The question is at which share of Ge replaced by Ga the lattice parameter c of Si7Ge4C (Cm) reaches 9.0778 Å, within 0.0040 Å. I answered it with r2SCAN calculations in the unnamed plane-wave code. At the moment the only settings I can compute are 0, 8.33, 12.5 and 25 %.

At 25 %, the first result is 9.1192 Å.

My first run sat at the very end of the available settings. Its value came out too high. So the search can only move in one direction. I ran 12.5 % next. The result is 9.0769 Å. This is close enough to 9.0778 Å. The search ends after two runs.